Crystals of three elements: selection by elastic constant C44

Which of 12 crystals of three elements has an elastic constant C44 of 91 GPa, within 4 GPa? To answer this, the elastic constant C44 is computed with PET-MAD-S 1.6, using UPET, for one candidate at a time. For each candidate, the volume per atom has already been calculated. These values are given in the table that follows.

```json
[
  {"candidate": "NbAlRu2", "structure": "P4/mmm", "volume per atom (Å³)": 14.714},
  {"candidate": "Ge7SnPb4", "structure": "P3m1", "volume per atom (Å³)": 30.140},
  {"candidate": "V2SiC", "structure": "R-3m", "volume per atom (Å³)": 11.365},
  {"candidate": "ZnPbTe2", "structure": "R-3m", "volume per atom (Å³)": 28.774},
  {"candidate": "BaZrIn6", "structure": "P4/mmm", "volume per atom (Å³)": 26.066},
  {"candidate": "HfNbGe2", "structure": "P4/mmm", "volume per atom (Å³)": 18.796},
  {"candidate": "LaTeF", "structure": "P6_3mc", "volume per atom (Å³)": 28.193},
  {"candidate": "NaGaS2", "structure": "I-42d", "volume per atom (Å³)": 22.766},
  {"candidate": "TiRu2W", "structure": "P4/mmm", "volume per atom (Å³)": 14.615},
  {"candidate": "Ta4SiC3", "structure": "P6_3/mmc", "volume per atom (Å³)": 12.312},
  {"candidate": "TiAg4Se4", "structure": "I-42m", "volume per atom (Å³)": 25.044},
  {"candidate": "KGeI3", "structure": "cubic perovskite", "volume per atom (Å³)": 40.955}
]
```

Earlier results for crystals of three elements show that those with a larger volume per atom mostly have a lower elastic constant C44. This guides the choice of candidates. The first calculation is made for ZnPbTe2 and yields 23 GPa. Because the last result is too low, the search moves to a crystal with a smaller volume per atom, namely HfNbGe2 (18.796 Å³). The result is 20 GPa. Contrary to the rule of thumb, HfNbGe2 gives a value further from the target. This shows that the volume per atom does not decide the outcome alone, and the search goes on. Because the last result is too low, the search moves to a crystal with a smaller volume per atom, namely Ta4SiC3 (12.312 Å³). The result is 175 GPa. The last two results, joined by a straight line, indicate a volume per atom of about 15.826 Å³. The next candidate is therefore NbAlRu2, whose volume per atom of 14.714 Å³ is closest, and the calculation gives 90 GPa. This crystal meets the target of 91 GPa within the tolerance, and the search ends after four runs.